We looked for the biaxial strain in the (110) plane that brings the density of states near the Fermi level of Ta (bcc) to 1.477 states/eV per atom (tolerance 0.002 states/eV per atom), calculating with LDA in Quantum ESPRESSO 7.5. The crystal structures had been relaxed beforehand with r2SCAN. We can carry out calculations at 0, +1.5, +3 and +4.5 %, and at no other settings.

A first calculation at 0 % yields 1.383 states/eV per atom. The opening run used the end setting and fell short. Only one side of the range is left to try, so the next run uses +3 %, giving 1.472 states/eV per atom. Since the last step did not go far enough, we went on to +4.5 %. It gives 1.476 states/eV per atom. That meets the tolerance, and the search finishes after three runs.

For reference, the table below gives every run in the order it was made.

| strain (%) | DOS within 0.2 eV of the Fermi level (states/eV per atom) |
|---|---|
| 0 | 1.383 |
| 3 | 1.472 |
| 4.5 | 1.476 |